PdTe (NiAs type): adjusting thickness of a film with (10-10) faces to reach a prescribed work function

At what thickness of a film with (10-10) faces does PdTe (NiAs type) attain a work function of 4.93 eV, to within 0.01 eV? Calculations with r2SCAN in VASP are used to answer this. Calculations are available only at the following settings: 3.6, 7.2, 10.8 and 14.4 Å.

At 3.6 Å, the initial calculation yields 4.84 eV. The first run used the extreme setting, and the value it gave is too low. Only settings on one side of the range remain, so 10.8 Å is tried next. It gives 4.90 eV. The last step moved in the right direction but not far enough. The next run is therefore made further on, at 14.4 Å, and gives 4.93 eV. This value satisfies the tolerance, and the search therefore ends.